Our goal is a crystal with a Young's modulus of 110.6 GPa, within 3.0 GPa, among 8 crystals of space group I4/mmm that contain gold. With PBEsol in Quantum ESPRESSO 7.5, we calculate one candidate at a time until we find one.

The table below lists the formation energy of every candidate, taken from earlier calculations.

```json
[
  {"candidate": "AuPdSn", "formation energy (eV/atom)": -0.332},
  {"candidate": "Hf2Au", "formation energy (eV/atom)": -0.457},
  {"candidate": "ZrAu2", "formation energy (eV/atom)": -0.641},
  {"candidate": "HfAu2", "formation energy (eV/atom)": -0.619},
  {"candidate": "AgAuSn", "formation energy (eV/atom)": -0.131},
  {"candidate": "ScAu2", "formation energy (eV/atom)": -0.849},
  {"candidate": "CuAuSn", "formation energy (eV/atom)": -0.124},
  {"candidate": "InAu2", "formation energy (eV/atom)": -0.160}
]
```

For crystals of space group I4/mmm that contain gold, earlier results suggest that a higher formation energy mostly goes with a lower Young's modulus. This trend helps us decide which candidate to try next.

As a first candidate we take AuPdSn, which gives 78.8 GPa. Since we are below the target, the next candidate should have a lower formation energy. We choose HfAu2, whose formation energy is -0.619 eV/atom, and get 110.3 GPa. This crystal is therefore the one we were looking for, and the search ends here.